Our goal is a crystal with a density of 5.36 g/cm³, within 0.08 g/cm³, among 10 crystals of space group P-42m. With Stillinger-Weber in LAMMPS, we calculate one candidate at a time until we find one. Below you find the mean atomic mass of each candidate, taken as known before the search starts.

| candidate | mean atomic mass (u) |
|---|---|
| Zn4TeSe2S | 72.39 |
| ZnCdHg2S4 | 88.40 |
| Hg4Te2SeS | 146.07 |
| Zn2CdHgSe4 | 94.96 |
| ZnCdHg2Te4 | 136.17 |
| Zn4Te2SeS | 78.47 |
| Zn4TeSeS2 | 66.53 |
| Zn2CdHgS4 | 71.50 |
| Cd4Te2SeS | 101.98 |
| Zn2CdHgTe4 | 119.27 |

Among crystals of space group P-42m, earlier results show that the density is mostly higher when the mean atomic mass is higher, which gives us a sensible order in which to test the candidates.

We begin the search with Zn2CdHgSe4, obtaining a density of 6.25 g/cm³. Since we are above the target, the next candidate should have a lower mean atomic mass. We choose Zn2CdHgS4, whose mean atomic mass is 71.50 u, and get 5.34 g/cm³. This matches the target of 5.36 g/cm³, so the search stops after two runs.